## Determination of the strain along [100] under uniaxial stress required for a target mean nearest-neighbour distance in Re3B (Cmcm)

Calculations at the PBE level with the unnamed plane-wave code were used to find the strain along [100] under uniaxial stress for which the mean nearest-neighbour distance of Re3B (Cmcm) equals 2.245 Å to within 0.001 Å. No runs are possible at settings other than -1, 0, +1 and +2 %.

A value of 2.228 Å resulted from the initial run at -1 %.

The value obtained so far was too low. Since stretching a crystal usually moves its atoms apart, the search moved to 0 %, which gave 2.233 Å.

A straight line through the last two runs reaches the target at about +2.4 %. The nearest available setting, +2 %, gave 2.245 Å.

The target of 2.245 Å is thus met within the tolerance, and the search was concluded after three runs.